The task: find the strain along [0001] under uniaxial stress at which the minimum optical phonon frequency of LiIO3 (P6_3) comes to 108.7 cm⁻¹, within 0.5 cm⁻¹. The runs use PBEsol in VASP. For this search, the available settings are 0, +1, +2 and +3 %. Values in between cannot be calculated.

At +2 %, the first run gives 105.5 cm⁻¹.

This falls short of the target. A single point cannot show the way. At +1 %, the second run gives 108.6 cm⁻¹.

That is close enough to 108.7 cm⁻¹. The search stops after two runs.